Using GFN1-xTB in tblite 0.8.0, we search for the biaxial strain in the (100) plane that brings the density of Ti6CN5 (C2/m) to 5.40 g/cm³, accepting any result within 0.01 g/cm³. The calculations can be done at 0, +0.75, +1.5 and +2.25 % and at no other settings.

The search begins at +0.75 %, with a result of 5.45 g/cm³. Our current value was too high. Physics helps here: stretching a crystal usually lowers its density. That fixes the side of the next setting, +1.5 %, and the run there gave 5.40 g/cm³. This result is inside the tolerance, so the search is complete.